Which pressure brings the volume per atom of TiB2 (P6/mmm) to 8.53 Å³, within 0.01 Å³? PBE calculations in SIESTA are made at several settings to find out. Runs are available only at 0, 1.5, 3 and 4.5 GPa.

A first calculation at 0 GPa yields 8.63 Å³.

It is known that pressure lowers the volume per atom. The value so far being too high, 1.5 GPa was chosen next and gave 8.58 Å³.

By a straight line through the two latest values, the target lies at about 3.0 GPa. At 3 GPa, the nearest setting, the result is 8.53 Å³.

The target of 8.53 Å³ is met within the tolerance, and the search is complete.